The task is to find, among 16 crystals of space group P3m1 that contain sulfur, one with a transverse speed of sound of 1.604 km/s, to within 0.040 km/s. Each candidate needs its own PBE calculation in VASP.

Here is the known mean atomic mass of each candidate.

```
candidate,mean atomic mass (u)
Hg4SeS3,122.2
Mg2SeS,39.9
Be2Hg2SeS3,74.3
Mg2Hg2SeS3,78.1
ZnCd3SeS3,72.2
CdHg2S3,101.6
Cd2SeS,84.0
Zn2Cd2SeS3,66.3
Zn2CdHgS4,71.5
ZnHgS2,82.5
Mg4Te2SeS,57.9
Zn3CdSe2S2,66.3
CdHgSeS,106.0
MnZnSO,42.1
Zn5CdSe2S4,60.5
Zn2Hg2SeS3,88.4
```

Earlier results for crystals of space group P3m1 that contain sulfur show that a higher mean atomic mass mostly goes with a lower transverse speed of sound. We use this to choose the next candidate. Mg4Te2SeS comes first, with a transverse speed of sound of 2.056 km/s. The result lies above the target. You move to a higher mean atomic mass and pick Zn2Hg2SeS3 (88.4 u), which yields 1.839 km/s. A linear estimate from the last two results points to a mean atomic mass near 121.4 u. The closest remaining candidate is Hg4SeS3 (122.2 u), which yields 1.424 km/s. The last two points suggest, on a straight line, a mean atomic mass of roughly 107.5 u. Among the remaining crystals CdHgSeS is closest, at 106.0 u. Its result is 1.537 km/s. From a linear estimate, the target sits at a mean atomic mass of about 96.4 u. CdHg2S3, with 101.6 u, is the nearest candidate left and gives 1.588 km/s. The value is close enough to 1.604 km/s, so this crystal is the answer.